To find a crystal with a Debye temperature of 242.5 K, within 10.0 K, among 14 crystals of four elements, we calculate the Debye temperature of the candidates one by one, with PET-OMat-S in UPET.

Before choosing, we list the mean nearest-neighbour distance of each candidate, which earlier calculations have already provided.

```
candidate	mean nearest-neighbour distance (Å)
Ga4In2AsN5 (Cm)	2.05
InCuSeS (Cc)	2.40
TiTaCuRu (P4mm)	2.66
AlGaInSb3 (Cc)	2.72
Li2MnCo3O8 (R3m)	1.90
Ga6Sb3As2P (Pm)	2.51
HfWCN (P3m1)	2.22
ScAlIn2N4 (Fmmm)	2.19
CaY2TeSe3 (Pm)	2.89
Na2AlGaS4 (I-4)	2.41
NiCuAgSn (Pmmm)	2.69
FeNiC2O6 (R-3)	1.47
ScAl3In2N6 (P31m)	1.96
ScV2BrN2 (P-6m2)	2.12
```

Among crystals of four elements, a larger mean nearest-neighbour distance has mostly gone with a lower Debye temperature in earlier results. We use this to decide which candidate to try. We start with Ga4In2AsN5, which gives 424.1 K. The result exceeds the target. Next comes Na2AlGaS4, with a larger mean nearest-neighbour distance of 2.41 Å, and it gives 274.8 K. The straight line through the two most recent results meets the target at a mean nearest-neighbour distance near 2.49 Å. So Ga6Sb3As2P is next, at 2.51 Å, and it gives 281.3 K. The result for Ga6Sb3As2P went against the rule of thumb, away from the target. This shows the mean nearest-neighbour distance is not the whole story, and the search continues. Since the value is too high, we pick a candidate with a larger mean nearest-neighbour distance. That is TiTaCuRu, at 2.66 Å, which yields 344.9 K. Contrary to the rule of thumb, TiTaCuRu took us further from the target. The mean nearest-neighbour distance alone does not decide the outcome, and we carry on. Since the value is too high, we pick a candidate with a larger mean nearest-neighbour distance. That is CaY2TeSe3, at 2.89 Å, which yields 246.2 K. This crystal satisfies the requirement, and we can stop after five runs.